Finding a crystal with a set density among crystals of space group Amm2

The target is a density of 4.54 g/cm³, within 0.30 g/cm³. The candidates are 10 crystals of space group Amm2. Each run uses PBEsol in VASP on one candidate.

The mean atomic mass is known for all candidates. The table lists it.

| candidate | mean atomic mass (u) |
|---|---|
| Zr2HfTiS8 | 55.4 |
| In2Ag2Te3Se | 113.4 |
| Ta2Mo2Si5Ge3 | 76.0 |
| Hf4Ti4CN7 | 63.5 |
| Cu4AgAu3Sn4 | 119.0 |
| Al5Ni | 32.3 |
| In7Au4Sb | 142.8 |
| Ti2Ta2NbVC6 | 56.1 |
| KB3C5 | 14.6 |
| NiCu5Sn2 | 76.7 |

The choice of candidates is guided by earlier results. For crystals of space group Amm2, those with a higher mean atomic mass mostly have a higher density.

1. Ti2Ta2NbVC6 is calculated first. It gives 9.02 g/cm³.
2. This is above the target. The next crystal is KB3C5, whose mean atomic mass of 14.6 u is lower. It gives 1.72 g/cm³.
3. By a straight line through the last two points, the target lies near a mean atomic mass of 30.6 u. Of the candidates left, Al5Ni is closest, with 32.3 u. It yields 3.64 g/cm³.
4. A linear estimate gives about 40.6 u for the mean atomic mass. Among the remaining crystals, Zr2HfTiS8 at 55.4 u is nearest. It gives 4.02 g/cm³.

The mean atomic mass of the wanted crystal is expected between 55.4 u and 56.1 u. This follows from the results so far and the rule used in the search. No untried candidate falls between these values. The search closes after four runs. The nearest result is that of Zr2HfTiS8, at 4.02 g/cm³.